Calculations with r2SCAN+rVV10 in the unnamed plane-wave code were used to find at which share of Ta replaced by Cr the maximum gap near the Fermi level of Ta2O5 (Pmmn) came to 1.09 eV, within 0.01 eV. No runs were possible at settings other than 0, 6.25, 12.5 and 25 %.

The first calculation was done at 6.25 % and gave 1.13 eV. The result lay above the target, and a second point was needed to find the direction. At 0 % the value was 2.83 eV. Since the value had moved away from the target, the next setting was 12.5 %, in the other direction. It gave 1.07 eV. The search ended without a match. Settings 6.25 % and 12.5 % are neighbours, and their results bracketed 1.09 eV, yet both fell outside the tolerance. 12.5 % came closest at 1.07 eV, and linear interpolation placed the target near 10.4 %.

All runs described above are listed below in the order in which they were carried out.

| share replaced (%) | max. gap near the Fermi level (eV) |
|---|---|
| 6.25 | 1.13 |
| 0 | 2.83 |
| 12.5 | 1.07 |